# Sheets that contain tantalum with a desired work function

PBE calculations in GPAW, one candidate at a time, are used to find which of 13 sheets that contain tantalum reaches a work function of 5.91 eV within 0.04 eV. From earlier calculations, the candidates have the following mean nearest-neighbour distances:

| candidate | mean nearest-neighbour distance (Å) |
|---|---|
| HfTaSe4 | 2.6311 |
| Ta3WS8 | 2.4526 |
| ZrTaSe4 | 2.6319 |
| TaNb2S6 | 2.4583 |
| TaNbMo2S8 | 2.4341 |
| TaNbTe2Se2 | 2.6736 |
| ZrHfTaSe6 | 2.6393 |
| TaNb2MoSe4S4 | 2.4888 |
| TaWS4 | 2.4367 |
| TaSnSe3S | 2.5619 |
| ZrTiTaS6 | 2.4745 |
| ZrTaMoTe6 | 2.7922 |
| HfTaSe2S2 | 2.5414 |

Among sheets that contain tantalum, a larger mean nearest-neighbour distance has mostly gone with a smaller work function in earlier results, and this guides the search.

For ZrTaSe4, the first candidate, the work function is 4.93 eV. To raise the result, the next candidate has a smaller mean nearest-neighbour distance: TaNbMo2S8 at 2.4341 Å, yielding 5.99 eV. From a straight line through the last two points, the target lies at a mean nearest-neighbour distance near 2.4490 Å. We calculate Ta3WS8 (2.4526 Å) and obtain 5.94 eV. With this result, the crystal matching 5.91 eV is found.